### Tuning the maximum zone-centre vibration frequency of Zn4SeS3 (Amm2) by share of S replaced by Te

The question addressed is which share of S replaced by Te gives Zn4SeS3 (Amm2) a maximum zone-centre vibration frequency of 316.19 cm⁻¹ to within 6.00 cm⁻¹. The answer comes from a series of PET-OMAD-S calculations in UPET 0.3.1. No runs can be made between the listed settings, which are 0, 33.3, 66.7 and 100 %.

The first run, at 100 %, gives 198.53 cm⁻¹. With the starting setting at the edge of what is available and its result below the target, the search can only proceed in one direction. It moves to 66.7 %, where the calculation returns 269.13 cm⁻¹. A straight line through the last two runs reaches the target at about 45 %. The nearest available setting is 33.3 %, which gives 301.83 cm⁻¹. The value approached the target but did not reach it, so the next run is made further along, at 0 %, giving 320.38 cm⁻¹. This result lies within the tolerance around the target of 316.19 cm⁻¹, so the search stops here after four runs. An interpolation between the calculated points places the exact value of 316.19 cm⁻¹ at about 7.5 %.